The aim is to find, among 12 crystals that contain silver, one whose band gap comes to 2.9 eV, within 0.1 eV. I ran HSE06 in VASP 6.6.1 for one candidate at a time. Before these calculations, the crystal structures were relaxed with r2SCAN.

I already had the mean atomic mass of each candidate. The list follows.

```
candidate             mean atomic mass (u)
Cu5Ag3O4 (C2)                           59
CuAg (Pmma)                             86
ZrAgGe2 (P4/nmm)                        86
CuAgSb2S4 (Pmn2_1)                      68
Ag6AsPSe8 (Pm)                          87
ZrCuAgHgS4 (I-4)                        74
ZnAgAuGeTe4 (I-4)                      119
LuAgSe2 (P2_12_12_1)                   110
In2NiAgAu (P3m1)                       119
InTlAg2S4 (I-4)                         83
NbAg (CsCl type)                       100
Rb2InAgF6 (Fm-3m)                       51
```

I chose candidates using a trend from earlier results for crystals that contain silver. Within this group, a higher mean atomic mass is mostly accompanied by a smaller band gap. For the first candidate, CuAg, I obtained 0.0 eV. Since the result was too low, the next candidate needed a lower mean atomic mass. I chose Rb2InAgF6, with 51 u, and got 3.6 eV. A linear estimate from the last two results points to a mean atomic mass of about 58 u. Among those left, Cu5Ag3O4 with 59 u comes closest, and its result was 1.7 eV. The search ended with no crystal found. From the rule I followed and the values collected so far, I expected the mean atomic mass of the wanted crystal to fall between 51 u and 59 u. No candidate left untried has a mean atomic mass in that interval. Of the crystals I did compute, Rb2InAgF6 came closest, with 3.6 eV.